For GaInSbAs (R3m), the thickness of a film with (11-20) faces is sought at which the ionisation energy comes to 4.69 eV, within 0.01 eV. Each run is a calculation with PBEsol in VASP. The set of settings at which calculations were possible is limited to 4.3, 6.5, 8.6 and 10.8 Å.

The search begins at 6.5 Å, where the value obtained is 4.76 eV. This value is too high. Since a single run does not indicate in which direction to proceed, a second calculation is made at 10.8 Å, which yields 4.69 eV. The search is thus complete after two runs: 10.8 Å gives 4.69 eV, which is within the tolerance.